Suppose we want the mean nearest-neighbour distance of TiH2 (fluorite) to be 1.902 Å, give or take 0.001 Å. What pressure is needed? Calculations with PBE, using VASP, will tell us. We are limited to a fixed set of settings here, namely 0, 1.5, 3 and 4.5 GPa, so no other values can be chosen.

At 0 GPa, the first run comes out at 1.915 Å.

With the value currently too high, we can use the fact that pressure usually brings the atoms closer together. This points us to 1.5 GPa, which gives 1.908 Å.

A straight line through the last two runs reaches the target at about 2.8 GPa. The nearest setting available is 3 GPa, which gives 1.902 Å.

The result is close enough to the target value of 1.902 Å, so no further runs are needed.